Choosing the biaxial strain in the (010) plane for Mg7ZnO8 (P2/m) to reach a set minimum direct gap

The question here is at which biaxial strain in the (010) plane the minimum direct gap of Mg7ZnO8 (P2/m) reaches 3.95 eV, within 0.04 eV. We answer it with PW91 calculations in FLEUR. Structural relaxation had been done separately, with PBE, prior to the calculations reported here. Only the settings -3, -1.5, 0, +1.5 and +3 % were available for the runs.

The first run, at −1.5 %, gives 3.81 eV. The value is below the target. Since one run alone does not indicate the direction, we try 0 %, which gives 3.67 eV. Drawing a straight line through the two most recent points gives roughly −3.0 % for the target. The closest setting we can use is −3 %, and it yields 3.95 eV. Since this matches the target of 3.95 eV within the tolerance, no further runs are needed.